# Search over biaxial strain in the (001) plane for the strain normal to the plane of Ni2CuSn (Ama2)

Search over biaxial strain in the (001) plane for Ni2CuSn (Ama2). Goal: strain normal to the plane = -1.538 % within 0.200 %. Runs: PET-MAD-S 1.6, UPET. Runs are available only at -2.4, -1.2, +1.2 and +2.4 %.

Run 1, at -2.4 %: 2.801 %. The result is too high, and a crystal that is stretched in a plane usually gets thinner across it. That points to -1.2 %, which was run next and gives 1.200 %.

Estimate by straight line: +0.9 %. Next run at +1.2 %: -0.909 %. From a linear fit to the last two runs, target near +1.9 %. Closest setting +2.4 % gives -1.660 %. That meets the tolerance. No further runs needed.

Table of runs, in the sequence in which they were carried out:

```
strain (%),normal strain (%)
-2.4,2.801
-1.2,1.200
1.2,-0.909
2.4,-1.660
```